## The in-plane stress of ScGaIn2O6 (R3) as a function of biaxial strain in the (0001) plane

We searched for the biaxial strain in the (0001) plane that brought the in-plane stress of ScGaIn2O6 (R3) to 3.570 GPa, to within 0.700 GPa, using MACE-MPA-0 calculations in MACE. Only a fixed set of settings was available for the simulations: -2, -1, +1 and +2 %.

A first calculation at +2 % yielded 6.253 GPa. With the current value too high, the search drew on a basic fact: more stretching needs more tensile stress. Following it, the next run was made at −1 % and gave −3.343 GPa.

According to a linear estimate from the last two points, the target lay at about +1.2 %. The run at +1 %, the nearest setting, gave 3.180 GPa. That was close enough to 3.570 GPa, and the search ended after three runs.